# A search over the share of Te replaced by Se for a target lattice parameter c of Li2YSbTe4 (P2/m)

The target is a lattice parameter c of 7.307 Å for Li2YSbTe4 (P2/m), with a tolerance of 0.020 Å. The setting to be varied is the share of Te replaced by Se. All runs use r2SCAN in the unnamed plane-wave code. The choice of setting is limited. A run can be made at 0, 25, 50, 75 and 100 % only.

The first setting is 25 %. It gives 7.531 Å.

The result lies too high. A single run cannot tell us the direction. A second run at 50 % gives 7.310 Å.

The result is close enough to 7.307 Å. The search is complete after two runs.